Selecting crystals of space group P3m1 that contain oxygen by their formation energy: a worked example

Among 8 crystals of space group P3m1 that contain oxygen, we look for a formation energy of -1.83 eV/atom with a tolerance of 0.08 eV/atom. The formation energy of each candidate is calculated with PBE+D3(BJ) in GPAW 26.7.0, one at a time. Earlier calculations give the volume per atom of each candidate, as listed below.

```
candidate  volume per atom (Å³)
CeSO                       19.4
MoSnTeO8                   16.3
ScAlO3                     11.2
Ta4Se7O                    19.9
Nb2SeO3                    14.1
YAlO3                      12.0
ZnBeO2                      9.4
GePbCO                     16.1
```

For crystals of space group P3m1 that contain oxygen, earlier results give a useful rule: when the volume per atom is larger, the formation energy is mostly higher too. The choice below follows this rule. Starting with YAlO3, we obtain -3.06 eV/atom. This is too low, so the next candidate should have a larger volume per atom. We take MoSnTeO8, whose volume per atom is 16.3 Å³. It gives -1.37 eV/atom. Linear estimate from the last two results: volume per atom about 15.1 Å³. The nearest remaining candidate, Nb2SeO3 at 14.1 Å³, gives -1.82 eV/atom. This matches the target of -1.83 eV/atom within the tolerance, so this crystal is the one we are looking for.